Worked exercise: finding the strain along [0001] under uniaxial stress that gives BiFeO3 (R3c) a chosen volume per atom

The volume per atom of BiFeO3 (R3c) depends on the strain along [0001] under uniaxial stress. We look for the strain along [0001] under uniaxial stress at which it equals 12.941 Å³, within 0.010 Å³. All runs use PET-OMat-S in UPET. The allowed settings are -1.6, -0.8, 0, +0.8 and +1.6 %, and no others.

Step 1: run at +0.8 %. The value is 13.007 Å³.

The value so far is too high. We know that stretching a crystal usually gives it more volume. This tells us which side to search. The next setting is 0 %, and it gives 12.936 Å³.

This is within the tolerance. The search ends here.